Which of these 11 crystals that contain cadmium has an elastic constant C11 of 71.2 GPa, within 2.0 GPa? The elastic constant C11 is calculated for one candidate at a time with Stillinger-Weber in LAMMPS.

Earlier calculations give the mean nearest-neighbour distance for each candidate:

| candidate | structure | mean nearest-neighbour distance (Å) |
|---|---|---|
| Zn2CdTe2Se | I-4m2 | 2.60 |
| CdHgS2 | P-4m2 | 2.53 |
| Cd3HgTe3Se | R3m | 2.73 |
| Zn6Cd2Se3S5 | P3m1 | 2.39 |
| Zn3Cd5SeS7 | P3m1 | 2.44 |
| Cd2Hg2Te3Se | P3m1 | 2.74 |
| Cd3Hg2SeS4 | I-4m2 | 2.54 |
| CdHg3Te4 | P-43m | 2.80 |
| ZnCd3Te3Se | R3m | 2.62 |
| Cd4Te3Se | P-4m2 | 2.74 |
| Cd4Hg4Te7Se | P3m1 | 2.75 |

In earlier results for crystals that contain cadmium, the elastic constant C11 was mostly lower where the mean nearest-neighbour distance was larger. This helps decide which candidate to try. Candidate one is Cd3HgTe3Se, which gives 74.2 GPa. That is above the target. A crystal with a larger mean nearest-neighbour distance should help, so Cd4Hg4Te7Se (2.75 Å) is next, giving 68.9 GPa. Since the result is too low, we turn to Cd2Hg2Te3Se, which has a smaller mean nearest-neighbour distance (2.74 Å). It gives 70.4 GPa. That matches 71.2 GPa within the tolerance, so this is our crystal.